We want to find the pressure at which W4SeS7 (P3m1) has a lattice parameter a of 3.161 Å, to within 0.001 Å. The calculations are done with SevenNet-0+D3(BJ) in SevenNet 0.13.0. In this protocol, the allowed settings are fixed to 0, 0.5, 1 and 2 GPa. Intermediate settings cannot be run.

At 0 GPa, the first calculation gives 3.170 Å.

Known from physics: pressure usually shortens the lattice parameters. With the current value too high, the search moves to 1 GPa and obtains 3.161 Å.

The target is reached within the tolerance after two runs, and the search is complete.